Which of 12 crystals that contain sulfur has an effective electron mass of 0.50 mₑ, within 0.03 mₑ? The effective electron mass is calculated with r2SCAN+rVV10 in VASP, one candidate at a time. Before these calculations, each structure was relaxed with PBE. Below is the minimum direct gap for each candidate, as found in earlier calculations.

```
candidate  structure  minimum direct gap (eV)
NaMn2InS4      I-42m                      2.4
Zr3HfS8        P-42m                      1.2
HgPbS2          R-3m                      1.1
SrLuCuS3        Cmcm                      1.7
Zn3CdTe3S       Pmm2                      1.0
ZnPbS2          R-3m                      1.3
Cd2TeS            Cm                      0.8
Mg3TeSeS        P3m1                      1.9
CdPb3Te3S       Pmm2                      1.0
LuAlGa2S6         R3                      1.6
CsLiH4SO5         Cm                      5.3
SrScCuS3        Cmcm                      1.3
```

In earlier results for crystals that contain sulfur, minimum direct gap and effective electron mass mostly rise together. A candidate with a larger minimum direct gap is therefore expected to have a larger effective electron mass. Starting with CsLiH4SO5 gives 1.16 mₑ. The result exceeds the target, so a crystal with a smaller minimum direct gap follows. NaMn2InS4, with 2.4 eV, gives 0.48 mₑ. This crystal meets the target of 0.50 mₑ, and the search ends after two runs.